Which of 10 crystals of space group Cm has an effective electron mass of 0.37 mₑ, within 0.01 mₑ? To answer this, the effective electron mass is computed for each candidate in turn, with r2SCAN in the unnamed code. The candidates and their band gaps, taken from earlier calculations, are as follows.

```
candidate    band gap (eV)
MgAu2SiSe3S          0.679
Al2Cd3SnO8           1.398
Zn3CdTe2SeS          1.209
Ga3InTe2S4           2.347
Mg4TeS3              2.514
GaInN2               0.814
Al2GaInN4            2.367
K2Na2H4SeS3          3.485
AlGa7N8              2.640
AlIn5As2P4           1.087
```

Among crystals of space group Cm, earlier calculations indicate that those with a larger band gap generally also have a larger effective electron mass, and the selection was made on this basis.

The first calculation, for AlGa7N8, yields an effective electron mass of 0.20 mₑ.

The value falls short of the target. The next candidate therefore has a larger band gap: K2Na2H4SeS3, at 3.485 eV, which gives 0.37 mₑ.

This crystal is therefore the one sought.